# Adjustment of the band gap of SiO2 (P3_121) by variation of biaxial strain in the (0001) plane

Calculations with PBE in VASP were used to establish at which biaxial strain in the (0001) plane the band gap of SiO2 (P3_121) comes to 5.530 eV, with a tolerance of 0.020 eV. Of all conceivable settings, runs are possible only at 0, +1.5, +3 and +4.5 %.

An initial calculation at +3 % resulted in 5.485 eV.

The value falls short of the target, and with a single point the direction of change is unknown. A second calculation at +4.5 % gave 5.388 eV.

The step was in the wrong direction. A run at 0 %, on the other side, resulted in 5.671 eV.

With the target between the values at 0 % and +3 %, an intermediate setting of +1.5 % was chosen. This yielded 5.584 eV.

It was found that 5.530 eV falls between the results for +1.5 % and +3 %, which are neighbouring settings, while neither result is within the tolerance. The search was therefore ended without a match. +3 % is the closest, at 5.485 eV. A linear estimate places the target at about +2.3 %.

The sequence of runs is reproduced in the table that follows.

| strain (%) | band gap (eV) |
|---|---|
| 3 | 5.485 |
| 4.5 | 5.388 |
| 0 | 5.671 |
| 1.5 | 5.584 |